Which of 8 crystals of two elements has a bulk modulus of 18.2 GPa, within 3.0 GPa? I calculated the bulk modulus with TPSS in VASP, one candidate at a time. I started from earlier calculations, which provide the mean nearest-neighbour distance of every candidate, as listed below.

```
candidate    structure  mean nearest-neighbour distance (Å)
AlN        zinc blende                                1.900
BaI2          fluorite                                3.607
AlSb          wurtzite                                2.685
SnSe         rock salt                                3.018
MgPb3       Cu3Au type                                3.438
GaP        zinc blende                                2.374
GaAs       zinc blende                                2.474
MgO           P6_3/mmc                                2.024
```

In earlier results for crystals of two elements, a larger mean nearest-neighbour distance is mostly paired with a lower bulk modulus. I used that pattern to decide which candidate to try.

1. First up is SnSe, with a bulk modulus of 52.0 GPa.
2. Since the value is too high, I chose MgPb3, with a mean nearest-neighbour distance of 3.438 Å, which is larger. The result is 43.8 GPa.
3. The result is above the target, so I picked BaI2, whose mean nearest-neighbour distance is larger at 3.607 Å. It gives 19.3 GPa.

So this is the crystal the search was meant to find.